This report follows a search among 11 crystals of two elements. The target is a density of 3.83 g/cm³ within 0.30 g/cm³, and we calculate each candidate with PBE in VASP 6.6.1.

Below, we list the mean atomic mass of each candidate, available before the search.

```
candidate	structure	mean atomic mass (u)
Co4F	Im-3m	50.9
SiC	Pnma	20.0
RhOs2	Immm	161.1
Ca3Cl2	P-3m1	38.2
TmI4	C222	135.3
RbN	I4/mmm	49.7
Al7Ni8	P4/mmm	43.9
ZnSe4	C2	76.3
TaIn2	fluorite	136.9
Ca2C	P222	30.7
Sr2O	rutile	63.7
```

For crystals of two elements, earlier results show that the density mostly rises with the mean atomic mass, with a higher mean atomic mass giving a higher density. This steers the search.

1. We start with SiC, which gives 2.78 g/cm³.
2. Too low. We therefore turn to Ca2C, whose mean atomic mass is higher at 30.7 u, and obtain 1.60 g/cm³.
3. Against the rule of thumb, Ca2C takes us further from the target. The mean atomic mass is clearly not all that counts, and we go on. We are below the target and move to a higher mean atomic mass: RbN, at 49.7 u, yields 2.90 g/cm³.
4. The linear estimate through the last two points is a mean atomic mass of 63.3 u. The nearest candidate still open is Sr2O, with 63.7 u. The result is 3.98 g/cm³.

This crystal is the one the search looks for, so it ends here.